**Search over biaxial strain in the (001) plane for the target density of CoGe2 (rutile)**

Target: a density of 7.148 g/cm³ for CoGe2 (rutile), tolerance 0.009 g/cm³. Variable: biaxial strain in the (001) plane. Calculations: HSEsol+SOC in the unnamed plane-wave code. Only the settings 0, +1, +2 and +3 % can be run.

Run 1 at +1 %: 7.090 g/cm³.

The current value is too low. Since stretching a crystal usually lowers its density, the next run uses 0 %. It gives 7.145 g/cm³.

This is within tolerance of the target, and the search ends.